# A search over biaxial strain in the (001) plane for a target volume per atom of ZrNi2PdSi4 (Pm)

This section searches for the biaxial strain in the (001) plane that brings the volume per atom of ZrNi2PdSi4 (Pm) to 14.43 Å³, within 0.01 Å³. All runs use r2SCAN in VASP 6.6.1. Our runs are limited to the settings 0, +1.5, +3 and +4.5 %.

We begin with a run at +1.5 %, which gives 14.39 Å³. The current value is too low, and stretching a crystal usually gives it more volume. The next setting is therefore +4.5 %. It returns 14.47 Å³. A straight line through the last two runs reaches the target at about +3.0 %. The nearest available setting is +3 %, which gives 14.43 Å³. The result falls within the tolerance, so no further run is needed.